Searching crystals that contain lithium for a chosen refractive index

Among 14 crystals that contain lithium, we looked for one with a refractive index of 2.231, allowing 0.080, and evaluated the candidates one by one with PBE in VASP 6.6.1.

From earlier calculations, the candidates have the following values of band gap.

```
candidate    structure  band gap (eV)
Li2HfF6          P-31m          7.501
LiLaTi2O6       P4/mmm          1.985
LiBC          P6_3/mmc          0.849
Li4SiO4           Cmcm          5.314
CsLiSO4           P6_3          5.422
LiAgCl2         Pmn2_1          2.390
LiAlO2            P3m1          1.997
Li2SnF6          P-31m          5.027
Li3P            P6/mmm          0.990
Li8HfO6            R-3          5.424
Li6CdO4       P4_2/nmc          2.757
LiBeBi        P6_3/mmc          0.800
Li4AsH          I4_1/a          0.962
Na2LiC3N3O3         Cm          4.527
```

For crystals that contain lithium, earlier results show a lower refractive index mostly where the band gap is larger, so this trend guides the search.

1. Starting with LiAgCl2, we obtain 1.750.
2. The result is under the target, so the next choice was Li3P, with its smaller band gap of 0.990 eV. It gives 2.271.

The result falls within the tolerance, so this is the crystal the search was looking for.